## Finding a crystal with a set mean nearest-neighbour distance among crystals that contain lanthanum

Which of 11 crystals that contain lanthanum reaches a mean nearest-neighbour distance of 1.86 Å, within 0.04 Å? We answer this with LAK in VASP, calculating one candidate at a time.

The table below lists the mean atomic mass of each candidate, which is already known.

| candidate | structure | mean atomic mass (u) |
|---|---|---|
| La2AlRuO6 | Fm-3m | 50 |
| LaB6 | Pm-3m | 29 |
| LaTe | rock salt | 133 |
| KLaO2 | R-3m | 53 |
| LaHfNO2 | Pmma | 73 |
| La2LuAlO6 | P4/mmm | 58 |
| LaN | rock salt | 76 |
| RbLaS2 | R-3m | 72 |
| La2ScTiO6 | Fm-3m | 47 |
| KLaHf2O6 | I-42m | 63 |
| La2ZnSiO6 | R-3 | 47 |

For crystals that contain lanthanum, earlier results link a higher mean atomic mass to a larger mean nearest-neighbour distance in most cases, and the choice of the next candidate follows this trend. KLaHf2O6 comes first and gives a mean nearest-neighbour distance of 2.19 Å. The result exceeds the target. We pick La2ScTiO6, with a lower mean atomic mass of 47 u, and obtain 2.16 Å. That is too high, so the next candidate has a lower mean atomic mass: LaB6, at 29 u. It gives 1.87 Å. This is the crystal the search looks for, so the search stops.